The aim was to find the share of Hf replaced by Zr at which the density of HfRe2 (P6_3/mmc) reached 14.797 g/cm³, within 0.200 g/cm³. Calculations with r2SCAN in VASP were used to answer this. The workflow allowed runs at 0, 25, 50, 75 and 100 % and at no other settings.

The search began at 50 %, which gave 16.331 g/cm³. The value was above the target. Since one run gave no direction, a second run followed at 75 %, giving 15.561 g/cm³. Following a straight line through the last two points, the target was expected at about 100 %. The next run, at 100 %, gave 14.797 g/cm³. The tolerance was met at this point, and the search ended.